### Finding the share of Te replaced by S that sets the Debye temperature of Zn4Te3Se (P-43m)

At which share of Te replaced by S does the Debye temperature of Zn4Te3Se (P-43m) reach 326 K, within 4 K? We answer this with Stillinger-Weber calculations in LAMMPS 22 Jul 2025. The search is limited to 0, 33.3, 66.7 and 100 %. Runs at other settings are not possible.

We start at 0 %. The result is 239 K. After a first run at the end of the range that came out too low, only one direction is left. 33.3 % gives 286 K.

From the last two runs, a straight line hits the target at roughly 62 %. At 66.7 %, the closest setting, the result is 314 K. Right direction, but too short. We continue to 100 % and get 327 K. That is close enough to 326 K. The search stops after four runs.